# Finding a crystal with a target band gap among crystals of three elements

The aim is to find, among 9 crystals of three elements, a crystal whose band gap is 3.854 eV to within 0.200 eV. The band gap was computed with HSE06 in VASP 6.6.1, one candidate at a time. The crystal structures used here had been relaxed beforehand with PBEsol.

Before the search, the mean atomic mass of each candidate was already available. It is listed below.

| candidate | mean atomic mass (u) |
|---|---|
| CaV2O6 (C2/m) | 26 |
| TiSeS (I2_12_12_1) | 53 |
| HfTiO4 (Pmma) | 48 |
| Rb2MnF6 (Fm-3m) | 38 |
| HfGe3O8 (C2/m) | 44 |
| BaSr3S4 (Pm-3m) | 66 |
| RbFeBr4 (P4/mmm) | 77 |
| ZnWS4 (P2/c) | 63 |
| In2SbAs (P3m1) | 107 |

Earlier results for crystals of three elements show that those with a higher mean atomic mass mostly have a smaller band gap. We use this to guide the choice of candidates.

We started with Rb2MnF6, which gives 5.590 eV.

This is above the target, so we turned to ZnWS4, whose mean atomic mass of 63 u is higher. Its result is 0.000 eV.

The value lies below the target. A crystal with a lower mean atomic mass is therefore next: HfTiO4, whose mean atomic mass is 48 u. It gives 3.524 eV.

The linear estimate based on the last two results is a mean atomic mass of about 47 u. We therefore calculated HfGe3O8, whose mean atomic mass of 44 u is the closest among those left, and obtained 3.845 eV.

With this result, the crystal is identified after four runs.